Suppose we need the band gap of AgGaS2 (I-42d) to be 2.52 eV, to within 0.04 eV. At which thickness of a film with (110) faces does that happen? Calculations with PBEsol in GPAW 26.7.0 can tell us. In this tutorial, the only settings we can run are 4, 6, 8 and 10 Å.

As a first run, we take 6 Å. This gives 1.81 eV. That is too low. With only one run, we do not yet know which way to go, so a second run is made at 4 Å. It gives 2.50 eV. We are now within the tolerance, which ends the search after two runs.